**Selection of a crystal by minimum direct gap from crystals of three elements**

Among 11 crystals of three elements, the search looks for a minimum direct gap of 6.8 eV, allowing 0.2 eV. Each candidate is calculated separately with GLLB-SC in GPAW 26.7.0. Before these calculations, all structures had been relaxed with PBEsol.

The candidates and their known mean atomic masses:

| candidate | structure | mean atomic mass (u) |
|---|---|---|
| SrTiO3 | P4mm | 36.7 |
| MgSnO3 | R-3 | 38.2 |
| CdHg2Te3 | C2 | 149.4 |
| ZrGeO4 | I4_1/a | 38.0 |
| Tl3AsS3 | R3m | 112.0 |
| ScGaO3 | R-3 | 32.5 |
| Zn3P2O8 | P2_1/c | 29.7 |
| KHS | P2_1/m | 24.1 |
| Mg3Zn5O8 | P3m1 | 33.0 |
| WMoO6 | P4mm | 47.0 |
| Cs2TeBr6 | Fm-3m | 97.0 |

Among crystals of three elements, a higher mean atomic mass has mostly gone with a smaller minimum direct gap in earlier results. The search uses this as a guide. First, MgSnO3 is calculated. Result: 5.5 eV. This is too low, so the next candidate has a lower mean atomic mass: KHS, with 24.1 u. It gives 6.7 eV. The crystal meets the criterion, so no further candidate is needed. Total: two runs.